Which of the point defects in crystals that contain oxygen has the required change in volume per atom?

The task is to find, among 10 point defects in crystals that contain oxygen, a crystal whose change in volume per atom is -1.5 % within 0.3 %. Each candidate is calculated in turn with SevenNet-l3i5, using SevenNet 0.13.0. The following table lists the distance to the site's neighbours of the candidates, as found in earlier calculations.

```
candidate   crystal structure                                                                defect  mean distance to neighbours (Å)
GeO2                 P4_2/mnm                                            Cl-doped, cell of 24 atoms                           2.2634
AlGaO3                     Cm                                            Ti-doped, cell of 30 atoms                           1.8841
KScO2                    R-3m                                                                25% Hf                           2.1359
Zr3GeO8                 I-42m                                                               8.33% V                           1.8868
Ti3MnO8                P6_3mc                                             V-doped, cell of 24 atoms                           1.9755
Ag2O                    Pn-3m                                             F-doped, cell of 24 atoms                           2.2228
TiO2                    Fd-3m                                            Ge-doped, cell of 24 atoms                           1.7514
BaTaO3                   R-3m                         25% La, −2% biaxial strain in the (111) plane                           2.3040
RbScO2               P6_3/mmc  Pb-doped, −4.5% biaxial strain in the (0001) plane, cell of 32 atoms                           2.3061
Ba3Ti2TaO9              P-3m1                                             F-doped, cell of 30 atoms                           2.2189
```

Earlier results for point defects in crystals that contain oxygen show that those with a larger distance to the site's neighbours mostly have a larger change in volume per atom. We use this to guide the choice.

For the first candidate, Ti-doped AlGaO3, we obtain a change in volume per atom of 1.3 %. The result is above the target. The next candidate should have a smaller distance to the site's neighbours, and Ge-doped TiO2, at 1.7514 Å, gives -1.7 %. This is the crystal we were looking for, so the search ends here.